The goal is to find the biaxial strain in the (110) plane at which the density for Y2O3 (P-42_1c) comes to 4.09 g/cm³, within 0.01 g/cm³. I ran r2SCAN calculations in VASP at several settings. The calculations can only be done at 0, +0.8, +1.6 and +2.4 %. Any answer has to come from that set.

The first setting tried is 0 %, which gives 4.21 g/cm³. The value so far is too high. Since stretching a crystal usually lowers its density, the next setting to try is +0.8 %, which gave 4.17 g/cm³. The linear estimate from the last two runs is about +2.40 %. I used the nearest available setting, +2.4 %, and got 4.09 g/cm³. That sits within the tolerance of the target, so no further runs are needed. Total: three runs.